The aim of this search is to find which of 8 oxygen-doped crystals has a change in volume per atom of 1.1 %, within 0.1 %. The change in volume per atom is calculated for one candidate at a time with MACE-MPA-0 in MACE 0.3.16. Earlier calculations give the following values of the distance to the site's neighbours for the candidates.

| candidate | crystal structure | defect | mean distance to neighbours (Å) |
|---|---|---|---|
| Ti8C5 | R-3m | O-doped, cell of 52 atoms | 2.19 |
| Ti8CN3 | Cmmm | O-doped, cell of 24 atoms | 2.10 |
| Mg2SiGeN4 | P2_1 | O-doped, cell of 32 atoms | 2.04 |
| GaN | Cmc2_1 | O-doped, +1.5% biaxial strain in the (11-20) plane, cell of 32 atoms | 2.07 |
| HfN | rock salt | O-doped, cell of 32 atoms | 2.37 |
| Zr8CN7 | C2/m | O-doped, cell of 32 atoms | 2.38 |
| C | I4_1/amd | O-doped, −1% biaxial strain in the (001) plane, cell of 32 atoms | 1.70 |
| YAl3In2N6 | P3m1 | O-doped, cell of 48 atoms | 2.29 |

Within oxygen-doped crystals, earlier results suggest that the change in volume per atom is mostly smaller where the distance to the site's neighbours is larger. The candidates are chosen with this in mind.

The search started from O-doped YAl3In2N6, for which the calculated change in volume per atom is 0.1 %.

The last result is too low, so a crystal with a smaller distance to the site's neighbours was taken next: O-doped C, with a distance to the site's neighbours of 1.70 Å. It gave 1.1 %.

This identifies the crystal sought, and no further candidates need to be examined.